## Setting the volume per atom of Si (diamond) by variation of pressure

For Si (diamond), the pressure was sought at which the volume per atom equalled 20.319 Å³ to within 0.020 Å³. The volume per atom was calculated with PBE using VASP. No settings other than 0, 0.5, 1 and 1.5 GPa could be used for the runs.

The search began at 0 GPa, where the result was 20.442 Å³.

The current value was too high, and because pressure lowers the volume per atom, the search turned to the side this implied. At 0.5 GPa the result was 20.329 Å³. The run at 0.5 GPa gave 20.329 Å³, which met the target of 20.319 Å³, so the search concluded after two runs.